### Finding the share of B replaced by Al that gives BN (zinc blende) its wanted density

The aim is to find the share of B replaced by Al at which BN (zinc blende) attains a density of 3.288 g/cm³, to within 0.020 g/cm³. Calculations with PBEsol in VASP provide the answer. We restrict the runs to 0, 25, 50, 75 and 100 %, and no intermediate settings are computed.

We begin at 0 % and obtain 3.511 g/cm³. With the first run at the edge of the range and its value too high, every remaining candidate lies on one side. The search turns to 50 % and obtains 3.389 g/cm³.

Drawing a straight line through the two latest results puts the target near 91 %. At 100 %, the closest setting on offer, the result is 3.245 g/cm³. The linear estimate from the last two runs points to about 85 %. We run the nearest available setting, 75 %, and obtain 3.322 g/cm³. Between the adjacent settings 75 % and 100 %, the result passes through 3.288 g/cm³, but neither setting comes within the tolerance. Of the two, 75 % lies closer, giving 3.322 g/cm³. Interpolating linearly, the target corresponds to roughly 86 %.